Here it is shown how one of 11 crystals of four elements can be found with a formation energy within 0.1000 eV/atom of -0.7167 eV/atom. Each calculation is made with PBEsol in GPAW 26.7.0 and covers a single candidate.

The mean atomic mass of each candidate is already known and is listed in the following table.

| candidate | mean atomic mass (u) |
|---|---|
| CsLaSn2S6 (P4/mmm) | 70.2 |
| Mg2Sn3SeS4 (Imm2) | 61.2 |
| Ce2FeRuSi2 (P-4m2) | 82.2 |
| AlGaInAs3 (Pc) | 72.7 |
| LiInPI (R3m) | 69.9 |
| Ta3Mo3Si2C4 (P3m1) | 77.9 |
| VPb2BiO6 (Pmm2) | 77.0 |
| Ba3ZrTi2O9 (P4mm) | 49.5 |
| KLaTi2O6 (Amm2) | 37.0 |
| Sn4Te3SeS4 (Cm) | 88.7 |
| GaTlTeSe (P4_2/mcm) | 120.2 |

For crystals of four elements, the mean atomic mass and the formation energy have mostly risen together in earlier results: a higher mean atomic mass went with a higher formation energy. The next candidate is chosen on this basis.

The first candidate is AlGaInAs3, for which a formation energy of -0.3004 eV/atom is obtained. A lower mean atomic mass should bring the value down, so Mg2Sn3SeS4 is chosen, with 61.2 u. Its result is -0.7899 eV/atom. The crystal that was sought has thus been found.